The question here is which of 10 crystals that contain germanium has an effective hole mass of 1.141 mₑ, within 0.020 mₑ, where the effective hole mass is calculated with PBEsol in GPAW 26.7.0 one candidate at a time. These calculations start from structures that had already been relaxed with rev-vdW-DF2.

The table below collects the minimum direct gap for every candidate, taken from earlier calculations.

| candidate | structure | minimum direct gap (eV) |
|---|---|---|
| GeSn3O4 | Cm | 1.607 |
| GeSnSeS | Pm | 0.834 |
| Ge2BiSbTe5 | P3m1 | 0.431 |
| GeBi3SbTe7 | P3m1 | 0.341 |
| Ge4SeS3 | Pm | 1.084 |
| GeBiSbTe4 | R3m | 0.329 |
| Ge3SnSe2S2 | Pm | 0.950 |
| Ge7SnSe6S2 | Pm | 0.803 |
| ScGeSb3Te7 | P3m1 | 0.431 |
| Ge3PbSe3S | Pm | 0.773 |

Among crystals that contain germanium, a larger minimum direct gap has mostly gone together with a larger effective hole mass in earlier results. We use this to choose the next candidate. The search begins with Ge2BiSbTe5, at 0.057 mₑ. Below target. The next choice is Ge4SeS3, with a larger minimum direct gap of 1.084 eV. Its result is 0.459 mₑ. Because the result is too low, we choose GeSn3O4 next, whose minimum direct gap of 1.607 eV is larger. Its value is 1.144 mₑ. Since the result agrees with the target value, 1.141 mₑ, within the tolerance, this is the crystal we wanted.